The search covers 11 crystals of space group P-1. Sought: a mean nearest-neighbour distance of 1.882 Å within 0.040 Å, calculated with PBEsol in the unnamed code, one candidate per run. Listed below, the mean atomic mass of every candidate, known beforehand.

| candidate | mean atomic mass (u) |
|---|---|
| LuV4AgO12 | 37.70 |
| KLi3PbO4 | 36.79 |
| LiZrC4 | 24.37 |
| CaCuAuSn2 | 107.60 |
| RuP3 | 48.50 |
| SrCaMg2O8 | 25.36 |
| TaNbW2Si8 | 72.18 |
| RuSb4 | 117.62 |
| TaNbO5 | 50.55 |
| Zn2CuAs2O8 | 36.32 |
| LuNb4AgO12 | 47.03 |

For crystals of space group P-1, mean atomic mass and mean nearest-neighbour distance have mostly risen together in earlier results: a higher mean atomic mass, a larger mean nearest-neighbour distance. Candidates are picked accordingly.

First run on LuV4AgO12: 1.761 Å. Since the value is below the target, LuNb4AgO12 follows, with its higher mean atomic mass of 47.03 u. It gives 1.873 Å. This crystal is the one sought. Search complete.